We now ask at which thickness of a film with (001) faces the electron affinity of KF (rock salt) reaches 0.743 eV, to within 0.002 eV, and we answer this with calculations using PBEsol in Quantum ESPRESSO 7.5. In answering this, we are restricted to the settings at which a run can be made, namely 5.3, 10.6, 16 and 21.3 Å.

The search opens with a run at 16 Å, which gives 0.747 eV.

That lies above the target. With only one run we do not yet know which way to move, so we add a run at 10.6 Å, which yields 0.764 eV.

Having gone the wrong way with the last step, we now run at 21.3 Å, on the other side, and obtain 0.742 eV.

Since this is within the tolerance of the target, the search ends at this point.

The following table brings together the runs from the preceding discussion, arranged in the order in which they were done.

| thickness (Å) | electron affinity (eV) |
|---|---|
| 16 | 0.747 |
| 10.6 | 0.764 |
| 21.3 | 0.742 |